Setting the density of TiVP2 (Imm2) by variation of biaxial strain in the (010) plane

For TiVP2 (Imm2), the biaxial strain in the (010) plane is varied until the density comes to 4.591 g/cm³ within 0.005 g/cm³. Method: SevenNet-0, program: SevenNet. Only the settings 0, +0.8, +1.6 and +2.4 % are available for calculation.

The search begins at 0 %, which gives 4.628 g/cm³. Result so far: too high. It is known that stretching a crystal usually lowers its density. Accordingly, +0.8 % was run next and gave 4.594 g/cm³. The result lies within the tolerance of the target, so the search was ended after two runs.